The question addressed was at what biaxial strain in the (001) plane the mean nearest-neighbour distance of CuO (P4_2/mmc) would be 1.9403 Å, with a tolerance of 0.0006 Å. It was answered by a series of PET-MAD-S 1.6 calculations in UPET. Runs were possible only at the following settings: -0.8, 0, +0.8 and +1.6 %.

The first run, at 0 %, gave 1.9320 Å.

The current value was too low, and because stretching a crystal usually moves its atoms apart, the search turned to the side this implied. At +1.6 % the result was 1.9401 Å. As this was within the tolerance, the search stopped at that point.